This section determines the strain along [001] under uniaxial stress required for Sn3Te2Se (I4/mmm) to reach a volume per atom of 31.063 Å³ within 0.020 Å³. All runs were performed in VASP at the r2SCAN level. The runs are restricted to the settings 0, +0.5, +1 and +1.5 %.

The search was started at +0.5 %, where a value of 30.802 Å³ was obtained.

Because stretching a crystal usually gives it more volume, a result that is too low indicates on which side the next setting lies. +1.5 % was therefore run, giving 31.070 Å³.

The required value of 31.063 Å³ is reproduced within the tolerance. No further settings were tried.